### Tuning TiSi (Cmmm) to a wanted volume per atom by varying the strain along [010] under uniaxial stress

We want the strain along [010] under uniaxial stress at which TiSi (Cmmm) has a volume per atom of 14.146 Å³, give or take 0.010 Å³. The runs below use PET-OMAD-S in UPET. The settings available are -3, -1.5, 0, +1.5 and +3 %. No other values can be run.

A first calculation at 0 % comes out at 14.100 Å³. The value so far is too low. Since stretching a crystal usually gives it more volume, the next setting to try is +1.5 %, and that gives 14.141 Å³. That meets the target within the tolerance, and the search ends here.